**Finding the pressure that gives MoP (WC type) the Drude plasma energy we want**

Our task is to find the pressure at which MoP (WC type) has a Drude plasma energy of 5.75 eV, within 0.01 eV. We shall do this by running AM05 calculations in VASP. Runs are possible at 0, 2, 4 and 6 GPa, and at no other settings in between or beyond these.

We begin at 0 GPa, which gives 5.60 eV. Our first run sat at one end of the range of settings, and the value it gave was too low. The only way forward is towards the other end, so we try 2 GPa next and obtain 5.65 eV.

A straight line through the last two runs reaches the target at about 6.0 GPa. The nearest setting available is 6 GPa, which gives 5.75 eV. That is close enough to the target of 5.75 eV, and we can stop.

For reference, here are all of the runs from this example, in the order we made them.

```
pressure (GPa),Drude plasma energy (eV)
0,5.60
2,5.65
6,5.75
```